Target: a volume per atom of 21.99 Å³ for RbZn4As3 (P4/mmm), within 0.02 Å³. Variable: biaxial strain in the (001) plane. Method: PBEsol in GPAW 26.7.0. For this search, runs are limited to -0.5, 0, +0.5 and +1 %.

A first calculation at 0 % gives 21.77 Å³. +1 % is chosen next because the value so far is too low and stretching a crystal usually gives it more volume. It gives 21.99 Å³. This meets the target of 21.99 Å³ within the tolerance, and the search is complete after two runs.